The question is at which biaxial strain in the (001) plane the in-plane stress of InCuW2O8 (C2/c) reaches -0.80 GPa, within 0.20 GPa. I answered it with PET-OMAD-S calculations in UPET. Runs are restricted to the following settings: -1, -0.5, +0.5 and +1 %.

The first run is at +0.5 % and gives 0.72 GPa. So far the value is too high. The next setting follows from the fact that more stretching needs more tensile stress, which points to -0.5 %. Its result is -0.86 GPa. The value is acceptably close to -0.80 GPa, so no further runs are needed.